Which of 11 crystals that contain yttrium has a band gap of 1.3 eV, within 0.1 eV? The band gap is calculated with PBE in CP2K 2026.2, one candidate at a time. From earlier calculations, each candidate has a known mean nearest-neighbour distance:

| candidate | structure | mean nearest-neighbour distance (Å) |
|---|---|---|
| YSc | WC type | 3.38 |
| YScTa2Ga4As4 | C222 | 2.72 |
| Y2ScAlN4 | I4/mmm | 2.28 |
| YZr | WC type | 3.35 |
| LaYTaNbO8 | C2 | 1.97 |
| Y2TeO2 | I4/mmm | 2.49 |
| YV2InO8 | I-4 | 1.84 |
| YNbO4 | P-4m2 | 2.10 |
| YSc2N3 | P-3m1 | 2.31 |
| LiY3Se2S3 | P-62m | 2.51 |
| YSc2Al3N6 | C2/m | 2.08 |

Among crystals that contain yttrium, earlier results show that a larger mean nearest-neighbour distance mostly goes with a smaller band gap, and the choice follows this.

First up: YSc, with a band gap of 0.0 eV. That is too low, so a crystal with a smaller mean nearest-neighbour distance is next: YScTa2Ga4As4, whose mean nearest-neighbour distance is 2.72 Å. It gives 0.0 eV. Since the result falls short of the target, YNbO4 follows, with a smaller mean nearest-neighbour distance of 2.10 Å, and yields 1.6 eV. Linear estimate: a mean nearest-neighbour distance near 2.22 Å. The closest remaining candidate is Y2ScAlN4 at 2.28 Å, which yields 0.5 eV. No untried candidate has a mean nearest-neighbour distance between 2.10 Å and 2.28 Å, which is where the results so far and the search rule place the wanted crystal. The search therefore stops here. Of all results, the one for YNbO4 came closest, with 1.6 eV.